For NaHg2 (P6/mmm), the biaxial strain in the (0001) plane is varied until the volume per atom reaches 25.43 Å³, within 0.05 Å³. Each value comes from PBE in the unnamed code. Only the settings -1, 0, +1 and +2 % are available for runs.

A first run at 0 % yields 25.80 Å³. Stretching a crystal usually gives it more volume. With the value so far too high, the search continues at −1 %, which yields 25.42 Å³. This is within the tolerance, so the search ends.